We want to find the biaxial strain in the (0001) plane at which HfSe2 (CdI2 type) has a mean nearest-neighbour distance of 2.651 Å, to within 0.001 Å. The calculations use PET-MAD-S 1.6+D3(BJ) in UPET 0.3.1. In this set of calculations, runs are possible at -3, -2, -1 and 0 % and nowhere in between.

Starting at 0 %, we obtain 2.663 Å. The current value is too high. From physics, stretching a crystal usually moves its atoms apart, so the search moves on to -2 %. The result is 2.648 Å. The target now lies between the results at -2 % and 0 %, so we try -1 %, which lies in between. It gives 2.655 Å. There is no setting that meets the target. It lies between the results for -2 % and -1 %, and neither is close enough. We keep -2 % as the closest, with 2.648 Å, and note that a linear interpolation gives about -1.6 % for 2.651 Å.